This search looks for the biaxial strain in the (100) plane that gives Al2Ga2AsP3 (Pm) a minimum direct gap of 0.776 eV, within 0.050 eV. All runs use LDA in CP2K 2026.2. Before these calculations, the geometries were relaxed with PBEsol. The available settings are 0, +1.2, +2.4 and +3.6 %. No others can be run.

At 0 %, the first calculation gives 1.316 eV. Run one was at an extreme setting. The value was above the target. Only one direction is left to search. +2.4 % was tried next. Result: 0.935 eV.

Drawing a straight line through the two latest runs points to about +3.4 %. So the next run is at +3.6 %, which gives 0.684 eV. The target of 0.776 eV is not met by any setting. It lies between the results for +2.4 % and +3.6 %. Both miss the tolerance. +3.6 % gives the closest value, 0.684 eV. Interpolation suggests about +3.2 %.